## Lattice parameter a of Ge2As2Te5 (P-3m1) as a function of pressure

At which pressure does the lattice parameter a of Ge2As2Te5 (P-3m1) equal 4.118 Å, within 0.006 Å? rev-vdW-DF2 calculations in VASP are used to answer this. Runs are available at 0, 1.5, 3 and 6 GPa and at no intermediate or further settings.

The first calculation is done at 0 GPa and gives 4.149 Å.
Because pressure usually shortens the lattice parameters, a value that is too high indicates which side to search. The next setting was 3 GPa, and the result was 4.087 Å.
The straight line through the two most recent results crosses the target at about 1.5 GPa. At 1.5 GPa, the nearest setting available, the result is 4.117 Å.
This is sufficiently close to the target of 4.118 Å, so the search ends after three runs.